## The lattice parameter a of Mg2C (antifluorite) versus the share of Mg replaced by Be, and where it meets the target

Using SG4 in VASP 6.6.1, I searched for the share of Mg replaced by Be at which Mg2C (antifluorite) has a lattice parameter a of 4.48 Å, within 0.06 Å. As for the grid, it covers 0, 25, 50, 87.5 and 100 % and nothing in between, since no other settings could be run.

A first run at 0 % yields 5.42 Å. With the first run at the end of the range already too high, the search could only move one way. Running 50 % gave 4.91 Å. Drawing a straight line through the last two points puts the target near 92 %. At 87.5 %, the closest setting available, the result is 4.48 Å. That matches 4.48 Å within tolerance, so the search is done.